**Searching crystals of space group P3m1 that contain phosphorus for a target band gap**

This record follows a search through 9 crystals of space group P3m1 that contain phosphorus for a band gap of 0.7 eV, within 0.1 eV. Each candidate is calculated in turn with mBJ, using VASP 6.6.1. The crystal structures were relaxed beforehand with a different method, PBEsol. For all candidates the mean atomic mass is already known. It is listed here.

```
candidate	mean atomic mass (u)
AlBP2	24.9
Al3As2P	43.6
GaAlP2	39.7
Ga3SbAsP	72.8
B3SbAsP	43.3
Al3AsP2	36.3
AlGaInP3	50.7
B8PN7	13.5
AlGaSbP	62.4
```

For crystals of space group P3m1 that contain phosphorus, earlier results suggest that a higher mean atomic mass usually comes with a smaller band gap, and the search follows this. We start with Al3As2P. Its band gap is 2.1 eV. Since the result exceeds the target, the next choice is AlGaSbP, whose mean atomic mass of 62.4 u is higher. It yields 0.2 eV. A linear estimate from the last two results points to a mean atomic mass of about 57.5 u. The closest candidate left is AlGaInP3, at 50.7 u. It gives 2.0 eV. The search ends here without a match. Judging by the results so far and the rule that guided the search, the crystal we are looking for should have a mean atomic mass between 50.7 u and 62.4 u, but none of the candidates not yet computed falls in that range. The closest result came from AlGaSbP, at 0.2 eV.